Finding the thickness of a film with (101) faces that gives Na4SeS (P4/mmm) a target mean nearest-neighbour distance

For Na4SeS (P4/mmm), we seek the thickness of a film with (101) faces at which the mean nearest-neighbour distance equals 2.8282 Å within 0.0010 Å, using r2SCAN calculations in GPAW. For reference, the available settings are 3.8, 7.7, 11.5 and 15.3 Å, and no others.

The search starts at 11.5 Å, with a result of 2.8393 Å. With the value too high and only one point so far, we add a run at 7.7 Å, which gives 2.8278 Å. With this, the target of 2.8282 Å is reached within the tolerance, and no further runs are needed.